We want the pressure at which the volume per atom of TaVO5 (Cmmm) reaches 16.511 Å³, within 0.030 Å³. r2SCAN calculations in VASP answer this. We can run the calculation only at 0, 1.5, 3, 4.5 and 6 GPa.

Run one uses 0 GPa and yields 17.185 Å³. Our current result is too high. Because pressure lowers the volume per atom, we choose 3 GPa next. That run gives 16.833 Å³. A straight line through the last two runs reaches the target at about 5.7 GPa. The nearest available setting is 6 GPa. It gives 16.491 Å³. This lies within the tolerance of the target, so the search ends.